### Band gap of Ba2HfTiO6 (P4/mmm) as a function of strain along [100] under uniaxial stress

We look for the strain along [100] under uniaxial stress that brings the band gap of Ba2HfTiO6 (P4/mmm) to 2.20 eV (tolerance 0.01 eV), calculating with AM05 in VASP. Runs are restricted to -3.6, -2.4, -1.2 and 0 %, and no other settings can be requested.

A first run at 0 % yields 2.25 eV. −2.4 % is tried next and gives 2.20 eV. It was the only direction left, because the first run used an extreme setting and its value was too high. This is within tolerance: −2.4 % gives 2.20 eV against a target of 2.20 eV, after two runs.